**Searching among crystals that contain zinc for a crystal with a chosen mean nearest-neighbour distance**

Among 11 crystals that contain zinc, one with a mean nearest-neighbour distance of 2.116 Å within 0.030 Å is sought. The calculations use PBEsol in VASP 6.6.1, one candidate at a time. The mean atomic mass is already known for each candidate and is listed below.

```
candidate,mean atomic mass (u)
LaZn3Pt2 (P6/mmm),121
Hf2ZnGeO6 (R3),59
Sc3Zn2AlO8 (R-3m),30
MgSc4ZnS8 (F-43m),38
ZnSn2O3 (C2/m),58
ZnAg2SiTe4 (I-4),102
Sc2ZnSe4 (spinel),67
Zn4Ga2O7 (P6_3/mmc),39
MgZn2CdS4 (R3m),49
Zn3CuS4 (P-43m),48
Mg5ZnCdSe7 (Imm2),61
```

The choice of candidates draws on earlier results for crystals that contain zinc, in which those with a higher mean atomic mass mostly show a larger mean nearest-neighbour distance. For the first candidate, Sc2ZnSe4, the mean nearest-neighbour distance comes out at 2.512 Å. Too high. Next is Sc3Zn2AlO8, whose mean atomic mass of 30 u is lower, with a result of 1.985 Å. From the last two results, a straight line points to a mean atomic mass of about 39 u. Closest to that is Zn4Ga2O7, with 39 u, which gives 1.957 Å. That is further from the target than before, so the mean atomic mass of Zn4Ga2O7 did not predict it well. The search continues. Since the result is too low, ZnSn2O3 is chosen next for its higher mean atomic mass of 58 u, and it gives 2.105 Å. Here the result is within the tolerance around the target 2.116 Å, so this is the crystal sought.